Which of 14 crystals that contain sulfur has a minimum direct gap of 2.99 eV, within 0.10 eV? I calculate the minimum direct gap with BLYP in Quantum ESPRESSO, one candidate at a time. Before these calculations, I relaxed the crystal structures with PBEsol.

The mean atomic mass of each candidate is already known and is listed below.

\begin{tabular}{lrr}
\hline
candidate & structure & mean atomic mass (u) \\
\hline
Zn4TeSeS2 & P3m1 & 67 \\
Pb4TeSeS2 & P3m1 & 137 \\
Mg4TeSeS2 & P3m1 & 46 \\
ZnS & wurtzite & 49 \\
Zr2SN2 & P6\_3/mmc & 49 \\
In2CdS4 & spinel & 67 \\
MgS & P6\_3mc & 28 \\
ZnSO4 & F-43m & 27 \\
LiZnPS4 & I-4 & 33 \\
ZnS & P6\_3mc & 49 \\
Pb4SeS3 & Pm-3m & 125 \\
Rb2Ni3S4 & Fmmm & 53 \\
ZrSO & P-4m2 & 46 \\
MgIn2S4 & spinel & 55 \\
\hline
\end{tabular}

Earlier results on crystals that contain sulfur link a higher mean atomic mass to a smaller minimum direct gap in most cases, and I rely on that when picking candidates.

The first candidate is ZnS (wurtzite). Its minimum direct gap comes out as 2.22 eV. That is too low, so I turn to a crystal with a lower mean atomic mass: MgS, whose mean atomic mass is 28 u. It gives 3.61 eV. The linear estimate from the last two results is a mean atomic mass of about 37 u. Among the remaining crystals, LiZnPS4 with 33 u is nearest, and its result is 3.05 eV. So this is the crystal the search was after, and I stop here.